Finding a target effective hole mass among crystals that contain silicon

Which of 9 crystals that contain silicon has an effective hole mass of 1.2 mₑ, within 0.1 mₑ? We calculate the effective hole mass with r2SCAN in VASP 6.6.1, one candidate at a time.

The table lists the band gap of every candidate, taken from earlier calculations.

```
candidate,structure,band gap (eV)
YNbSiGeO8,I-4m2,3.26
Zn3Si2GeP6,C2,0.89
Ti2SiGeO8,Immm,1.63
SiGe2,I-4m2,0.71
Ca2SiO4,Pnma,4.75
Si5Ge3Sn2,Cm,0.30
Si3SnO8,Cmmm,4.30
Hf2SiGeO8,Cmmm,2.25
Si2Ge3SnC6,Cm,1.45
```

Earlier results for crystals that contain silicon show that those with a larger band gap mostly have a larger effective hole mass. We use this to guide the choice.

Our first choice, Si5Ge3Sn2, yields 0.1 mₑ.

The result falls short, so we pick Ti2SiGeO8, whose band gap is larger at 1.63 eV. We obtain 1.7 mₑ.

Joining the last two results with a straight line, we expect the target near a band gap of 1.21 eV. The nearest candidate left is Si2Ge3SnC6, with 1.45 eV. It yields 0.4 mₑ.

After three runs, we stop the search. The rule and the results point to a band gap between 1.45 eV and 1.63 eV, and no candidate we have not yet tried lies in that window. Ti2SiGeO8 comes closest, with 1.7 mₑ.